The aim is to find the biaxial strain in the (010) plane that gives Zr2Br5Cl3 (P1) a density of 3.85 g/cm³, to within 0.01 g/cm³. We run calculations with PET-OMat-S+D3(BJ) in UPET to find it. The runs are limited to -2.4, -1.2, 0, +1.2 and +2.4 %.

The first result, at 0 %, is 3.70 g/cm³. The value so far is too low. We know that stretching a crystal usually lowers its density. So the next run used -2.4 %. It gave 3.85 g/cm³. So the target of 3.85 g/cm³ is met within the tolerance. It took two runs.